We look for the pressure at which Al3InAs4 (P-43m) has a lattice parameter a of 5.7021 Å, within 0.0070 Å. All runs use PBEsol in VASP 6.6.1. The available settings are limited to 0, 1.5, 3 and 6 GPa.

We start at 1.5 GPa and obtain 5.7370 Å. So far the result is too high, and pressure usually shortens the lattice parameters. The search therefore moves to 3 GPa, giving 5.7002 Å. The target, 5.7021 Å, is met within tolerance. Search complete. Exactly 5.7021 Å would follow at about 2.92 GPa, interpolating between the runs.